For ScAs (rock salt), the uniaxial strain along x is sought at which the shortest interatomic distance equals 2.601 Å to within 0.005 Å. The runs use PBEsol in the unnamed code. Calculations can be done at -3.94, -3.15, -0.57 and 0 % and at no other setting.

The first value, obtained at −3.15 %, is 2.620 Å. It is known that stretching a crystal usually moves its atoms apart. With the current value too high, the search continues at −3.94 %, which yields 2.599 Å.

This is within the tolerance, and the search ends. By interpolation between the runs, exactly 2.601 Å corresponds to about −3.865 %.